Which of the crystals that contain aluminium has the wanted estimated Vickers hardness?

The task is to pick from 9 crystals that contain aluminium the one whose estimated Vickers hardness comes within 0.2 GPa of 4.5 GPa. Calculations with PET-MAD-S 1.6 in UPET 0.3.1 are run for one candidate at a time.

From earlier calculations we have the mean nearest-neighbour distance for each candidate. These values are shown below.

```json
[
  {"candidate": "Al2In4As3N3", "structure": "Cm", "mean nearest-neighbour distance (Å)": 2.1716},
  {"candidate": "Al8GaInP10", "structure": "Cm", "mean nearest-neighbour distance (Å)": 2.3737},
  {"candidate": "Al2GaInN4", "structure": "Pm", "mean nearest-neighbour distance (Å)": 1.9252},
  {"candidate": "Al2In6Sb2As5P", "structure": "Imm2", "mean nearest-neighbour distance (Å)": 2.5515},
  {"candidate": "Al2Ga2SbAs3", "structure": "P3m1", "mean nearest-neighbour distance (Å)": 2.4828},
  {"candidate": "AlInBP3", "structure": "Cm", "mean nearest-neighbour distance (Å)": 2.1552},
  {"candidate": "Al5In2SbAsP5", "structure": "Cm", "mean nearest-neighbour distance (Å)": 2.4207},
  {"candidate": "Al4As3P", "structure": "Cm", "mean nearest-neighbour distance (Å)": 2.4189},
  {"candidate": "Al2In3Sb2P3", "structure": "Cm", "mean nearest-neighbour distance (Å)": 2.4913}
]
```

Earlier results for crystals that contain aluminium show that mean nearest-neighbour distance and estimated Vickers hardness mostly move in opposite directions, so that a larger mean nearest-neighbour distance tends to go with a smaller value of estimated Vickers hardness. We use this to guide the choice among the candidates. Beginning with Al2Ga2SbAs3, we find 5.6 GPa. Since the result is too high, we choose Al2In6Sb2As5P, whose mean nearest-neighbour distance of 2.5515 Å is larger. The calculation gives 3.9 GPa. Joining the last two results by a straight line, we expect the target near a mean nearest-neighbour distance of 2.5273 Å. The closest remaining candidate is Al2In3Sb2P3, at 2.4913 Å, which yields 4.5 GPa. This is the crystal we were looking for, and it took three runs to find it.